The strain along [001] under uniaxial stress needed for a given density of FeCoNi (P2/m)

The question here is at which strain along [001] under uniaxial stress the density of FeCoNi (P2/m) reaches 8.483 g/cm³, within 0.008 g/cm³. Calculations with EAM in LAMMPS 22 Jul 2025 answer it. Keep in mind that we can only run the calculations at -1.6, -0.8, 0, +0.8 and +1.6 %, so the answer has to be one of those settings.

A first run at +0.8 % gives 8.528 g/cm³. The current result is too high, and stretching a crystal usually lowers its density. Putting those two together, the next setting to try was +1.6 %. It gave 8.487 g/cm³. That is within the tolerance, so the search stops here.